**The formation energy of crystals that contain zinc and the search for a target value**

A formation energy of −0.58 eV/atom is wanted, within 0.04 eV/atom. The candidates are 11 crystals that contain zinc. Each is calculated in turn, with rev-vdW-DF2 in VASP. Known values of mean atomic mass are given for all candidates in the following table.

```
candidate    structure  mean atomic mass (u)
Cu2ZnSnS4        I-42m                  54.9
ZnCdBr4           P2/m                  82.9
ZnTe       zinc blende                  96.5
ZnSnO2            Pmm2                  54.0
ZnBi2Te4          R-3m                 142.0
Zn3SiSe           P3m1                  60.6
ZnSnS2              Pm                  62.1
ZnPbSeS           Amm2                  95.9
ZnPb2O3           P4mm                  88.0
ZnGe2O3           P4mm                  43.1
ZnSn2O3         P4/nmm                  58.5
```

Earlier results are available for crystals that contain zinc. They show that those with a higher mean atomic mass mostly have a higher formation energy, and the candidates are chosen accordingly.

A first calculation is made for ZnBi2Te4. It gives −0.21 eV/atom. The value is too high. The next candidate, ZnTe, has a lower mean atomic mass (96.5 u). For it, −0.42 eV/atom is obtained. The target is placed at a mean atomic mass of about 61.8 u by a straight line. The nearest candidate left is ZnSnS2, with 62.1 u. It gives −0.57 eV/atom. This crystal meets the requirement. The search is finished after three runs.